The aim is the pressure that brings the minimum direct gap of Zr2HfGeO8 (Amm2) to 3.22 eV, within 0.01 eV. Calculations with r2SCAN in VASP 6.6.1 answer this. The accessible settings are limited to 0, 1.5, 3, 4.5 and 6 GPa.

Starting at 1.5 GPa, the result is 3.26 eV. This is too high, and one run does not show which way to go, so a second run is made at 0 GPa. It gives 3.22 eV. This lies within tolerance, so the search stops after two runs.